Which pressure sets the change in volume per atom of TiSnTe4 (P-3m1) to a given value

Question: at what pressure does the change in volume per atom of TiSnTe4 (P-3m1) reach -5.87 %, within 0.30 %? I answered this with LDA calculations in SIESTA. There are no runs outside 1.5, 3, 4.5 and 6 GPa, so intermediate settings cannot be checked.

Starting at 4.5 GPa gives -7.94 %. Below the target, and one run cannot tell which way to move. At 6 GPa: -9.90 %. Fitting a line through the last two results puts the target near 2.9 GPa. I ran the nearest setting, 3 GPa: -5.73 %. That is close enough to -5.87 % to be within the tolerance, so no further runs are needed.